Searching among bismuth-doped crystals for a target substitution energy

Goal: find which of 13 bismuth-doped crystals has a substitution energy of 1.305 eV, within 0.200 eV. We calculate the substitution energy one candidate at a time with PBE in VASP 6.6.1.

The table below gives the change in volume per atom of each candidate, taken from earlier calculations.

```
candidate   crystal structure                                                                defect  change in volume (%)
Mg2TiGeO6                  R3                                            Bi-doped, cell of 40 atoms                 3.923
ZrHf2TiSi4                 Pm                                            Bi-doped, cell of 32 atoms                 2.877
AlGaCdS4                   P2                                            Bi-doped, cell of 28 atoms                 3.530
Li2PtSb                 F-43m                                            Bi-doped, cell of 32 atoms                 1.262
HfTiBN                    R3m                                            Bi-doped, cell of 28 atoms                 3.372
CaLa2SnO6                 R-3                                            Bi-doped, cell of 40 atoms                 2.751
CaMg7Si4                P-43m                                            Bi-doped, cell of 24 atoms                 2.514
MgF2                     Imma                                            Bi-doped, cell of 24 atoms                 3.925
MgTe                 wurtzite  Bi-doped, −0.5% biaxial strain in the (0001) plane, cell of 36 atoms                 0.778
Cu2HgSiSe4                I-4                                            Bi-doped, cell of 32 atoms                 3.577
ZnS                  wurtzite                                            Bi-doped, cell of 36 atoms                 2.850
MoP                   WC type                                            Bi-doped, cell of 36 atoms                 2.775
In3SbP2                  P3m1                                            Bi-doped, cell of 24 atoms                 0.846
```

The choice is guided by earlier results for bismuth-doped crystals, where a larger change in volume per atom mostly came with a higher substitution energy. First candidate: Bi-doped CaLa2SnO6, with a substitution energy of 2.868 eV. The last result is above the target, so the search moves to a smaller change in volume per atom. Bi-doped CaMg7Si4, with 2.514 %, gives 1.346 eV. That matches 1.305 eV within the tolerance, so this is our crystal.